The question addressed here is which share of O replaced by S yields a gap between filled and empty levels of 7.18 eV for MgAl2O4 (Cmcm), within 0.09 eV. It is answered by HSE06 calculations in the unnamed plane-wave code. The set of settings for which runs are possible is limited to 0, 2.5, 4.17 and 6.25 %.

The initial run is performed at 2.5 % and gives 6.21 eV.

With the value too low and the direction of change not yet known, a second setting, 6.25 %, is tried. This gives 5.46 eV.

Since the previous step was in the wrong direction, a run on the other side is made at 0 %, yielding 7.18 eV.

With 7.18 eV at 0 %, the target is met. In total, three runs were required.